**Screening crystals that contain tantalum for a specified formation energy**

Sought: one of 8 crystals that contain tantalum with a formation energy of -0.426 eV/atom, within 0.040 eV/atom. Candidates are calculated one at a time with PET-OMAD-S in UPET.

For each candidate, the mean nearest-neighbour distance from earlier calculations is:

```
candidate,structure,mean nearest-neighbour distance (Å)
ZrTaSi2,Pmc2_1,2.5406
TaVB4,Immm,1.9459
HfTaNbN3,P3m1,2.1936
Ta3Pt,Pm-3n,2.6407
TaNb4CN4,P-6m2,2.2063
Ta3In5,Im-3m,2.9479
TaW,P4/nmm,2.7566
Ta2NbCN2,Amm2,2.1005
```

Within crystals that contain tantalum, earlier results show mean nearest-neighbour distance and formation energy mostly rising together, a larger mean nearest-neighbour distance with a higher formation energy. This guides the search.

The first candidate is TaNb4CN4, with a formation energy of -1.156 eV/atom. The value lies below the target, so ZrTaSi2 is chosen for its larger mean nearest-neighbour distance, 2.5406 Å. It yields -0.768 eV/atom. Drawing a straight line through the two most recent results points to a mean nearest-neighbour distance of roughly 2.8353 Å. Among the candidates left, TaW lies closest, at 2.7566 Å, and its calculation returned -0.063 eV/atom. The last two results, joined by a straight line, suggest a mean nearest-neighbour distance of about 2.6454 Å. The nearest candidate still available is Ta3Pt at 2.6407 Å. It gives -0.435 eV/atom. This meets the target within the tolerance, so the search ends here with this crystal.